The task is to find out at which pressure the volume per atom of NbN (WC type) equals 10.856 Å³, within 0.020 Å³, using calculations with PET-OMat-S in UPET. The available settings are 0, 4, 8 and 12 GPa, and runs can only be done at these values.

Our first run is at 0 GPa. It gives 11.109 Å³. The current result is too high. We can use what we know, namely that pressure lowers the volume per atom, to pick 4 GPa as the next setting. It gives 10.972 Å³. The linear estimate from the last two runs is about 7.4 GPa. The closest setting we can use is 8 GPa, which gives 10.844 Å³. We have hit the target of 10.856 Å³ closely enough, so no more runs are needed. In total the search took three runs.